# BN (zinc blende): determination of the share of B replaced by Al required for a specified volume per atom

We require the share of B replaced by Al that brings the volume per atom of BN (zinc blende) to 6.0 Å³ (tolerance 0.2 Å³). Runs were made with VASP at the PBEsol level. Calculations can only be run at the following settings: 0, 25, 50, 75 and 100 %.

The initial run was made at 25 % and gave 7.0 Å³. The value is above the target. With only one point the direction is unknown, so we tried 50 %, which gives 8.1 Å³. A straight line through the last two runs reaches the target at about 2 %. The nearest available setting is 0 %, which gives 5.9 Å³. This meets the target of 6.0 Å³ within tolerance. The search is complete after three runs.